I have 11 crystals of space group Amm2 to choose from, and I want one with a band gap of 2.2 eV within 0.1 eV. I compute the band gap for one candidate at a time, with PBE in VASP.

For each candidate, the formation energy from earlier calculations is listed below.

\begin{tabular}{lr}
\hline
candidate & formation energy (eV/atom) \\
\hline
Sc2Al2GaInN6 & -0.86 \\
LaNbPb2O6 & -2.25 \\
MgTa2SnO8 & -2.32 \\
In4As3P & -0.23 \\
Hf3CoNiSi3 & -0.86 \\
VWO5 & -2.16 \\
W2Si3Ge & -0.21 \\
Cd4TeSe2S & -0.56 \\
Al4AsP3 & -0.59 \\
Mg3Cd5Te8 & -0.61 \\
La2Al4Ag3Au3 & -0.53 \\
\hline
\end{tabular}

Earlier results for crystals of space group Amm2 indicate that the band gap tends to be smaller when the formation energy is higher, so I chose candidates with this in mind.

The first calculation, for In4As3P, gives 0.0 eV.

Since the result is too low, I moved to VWO5, whose formation energy is lower at −2.16 eV/atom. The result is 0.0 eV.

The value is too low. So the next pick is MgTa2SnO8, whose formation energy is lower, at −2.32 eV/atom. It gives 2.2 eV.

With this result, I have found the crystal I was looking for, after three runs.